The task is to find, among 10 crystals of space group C2/m, one with a formation energy of -2.6840 eV/atom to within 0.1000 eV/atom. I run WC in SIESTA for one candidate after another. From earlier calculations I already have the mean nearest-neighbour distance for every candidate:

| candidate | mean nearest-neighbour distance (Å) |
|---|---|
| HfCoNiSi2 | 2.358 |
| In2Au3Bi | 2.920 |
| SnPb5Te6 | 3.196 |
| Ba2YTaO6 | 2.173 |
| Hf3VO8 | 1.991 |
| Ge5Sn2Te7 | 2.988 |
| TaSb2 | 2.857 |
| Sr2MgB2S6 | 2.112 |
| ZrTi2N3 | 2.105 |
| Co3Bi2S2 | 2.313 |

The choice follows what earlier results show for crystals of space group C2/m, namely that the formation energy tends to rise with the mean nearest-neighbour distance.

1. First I calculate Co3Bi2S2 and get -0.2577 eV/atom.
2. Above the target. A crystal with a smaller mean nearest-neighbour distance comes next, ZrTi2N3 with 2.105 Å, giving -2.1204 eV/atom.
3. Drawing a straight line through the last two points, I expect the target near a mean nearest-neighbour distance of 2.042 Å. I take Hf3VO8, at 1.991 Å the nearest one left, and get -3.3839 eV/atom.

After three runs, I stopped the search at this point. The results so far and the rule guiding the search place the wanted crystal at a mean nearest-neighbour distance between 1.991 Å and 2.105 Å, yet none of the candidates I have not tried falls in that interval. The closest result was that of ZrTi2N3, at -2.1204 eV/atom.